The question is which of 14 films that contain tungsten has a surface energy of 2.014 J/m², within 0.100 J/m². The surface energy is calculated with PBE in the unnamed code, one candidate at a time. Based on earlier calculations, the candidates have the following mean nearest-neighbour distance:

| candidate | crystal structure | film | mean nearest-neighbour distance (Å) |
|---|---|---|---|
| WB(110) | I4_1/amd | 4.4 Å | 2.04 |
| WPbO4(001) | I4_1/a | 12.3 Å | 1.92 |
| Nb2W3(010) | Fmmm | 4.5 Å | 2.65 |
| MgWO4(010) | P2/c | 17.3 Å | 1.88 |
| WMoSi2Ge2(010) | Cm | 6.6 Å | 2.58 |
| HfWO4(100) | P-1 | 15.0 Å | 2.03 |
| TaW(010) | Cmmm | 13.9 Å | 2.76 |
| TaW2N3(11-20) | P-6m2 | 8.7 Å | 2.13 |
| WMoN(110) | Imma | 6.0 Å | 2.01 |
| Tl2WCl6(110) | Fm-3m | 14.2 Å | 2.60 |
| WSiGe(110) | I4mm | 11.6 Å | 2.57 |
| NbWMo2(010) | Cmm2 | 4.5 Å | 2.57 |
| TaW3(0001) | R-3m | 5.6 Å | 2.59 |
| TaWO4(100) | P-42_1m | 5.0 Å | 1.91 |

Going by earlier results for films that contain tungsten, those with a larger mean nearest-neighbour distance mostly have a higher surface energy. This guides which one to try. For HfWO4(100), the first candidate, the calculation gives 1.644 J/m². That is too low, so a crystal with a larger mean nearest-neighbour distance comes next: TaW2N3(11-20), whose mean nearest-neighbour distance is 2.13 Å. It gives 1.894 J/m². Since the result is below the target, I picked WSiGe(110), with a larger mean nearest-neighbour distance of 2.57 Å, and got 1.948 J/m². Close enough: this is the crystal that was wanted.